The aim here is to find the strain along [001] under uniaxial stress at which SiO2 (P4_2/mnm) attains a volume per atom of 7.929 Å³, to within 0.005 Å³. The volume per atom is computed with PBE+D4 in the unnamed plane-wave code. Calculations are available only at the following settings: -1, 0, +1 and +2 %.

The search opens with a run at +2 %, which gives 7.965 Å³. The current value is too high, and the physics offers a clear guide here: stretching a crystal usually gives it more volume. Following this, the search turns to 0 %, where the value is 7.901 Å³.

A straight line through the last two runs reaches the target at about +0.9 %. The nearest available setting is +1 %, which gives 7.932 Å³. With the result now inside the tolerance, the search ends. It required three runs in all.